We have 16 crystals of space group R3m that contain phosphorus. We want one with a volume per atom of 21.970 Å³, give or take 0.500 Å³. Each candidate is calculated separately with PET-OMat-S in UPET.

One thing is known in advance: the mean atomic mass. This table gives it for each candidate.

```
candidate,mean atomic mass (u)
Y2MgP2Br2,60.6
AlIn4Sb2P3,82.3
Li2Zn2AsP,41.8
Ga2In3As3P2,77.1
BeGeP2,35.9
AlBP2,24.9
AlGa4As2P3,54.9
GaIn4As4P,86.0
Al4InP5,37.8
Al2Ga3As4P,59.4
Al4GaP5,33.3
In5Sb2As2P,99.8
Ga5Sb2As2P,77.3
Ga7Sb3P4,69.8
Hg2PCl,116.9
Al5Sb2As2P,55.9
```

Here is a rule of thumb for crystals of space group R3m that contain phosphorus. When the mean atomic mass is higher, the volume per atom is mostly larger, too. Earlier results support this, and we use it to choose.

We calculate Li2Zn2AsP first and get 16.809 Å³. We fell short. So we pick Ga7Sb3P4, which has a higher mean atomic mass of 69.8 u. The result is 24.631 Å³. The last two results define a straight line. That line reaches the target near a mean atomic mass of 60.3 u. So we take Y2MgP2Br2, at 60.6 u, and get 29.102 Å³. With Y2MgP2Br2, we got further from the target. The rule of thumb did not hold here. The mean atomic mass clearly is not the whole story. Since the result is above the target, I chose a crystal with a lower mean atomic mass, namely AlGa4As2P3 (54.9 u), which gave 21.963 Å³. This is close enough to 21.970 Å³. So this crystal is the one we wanted.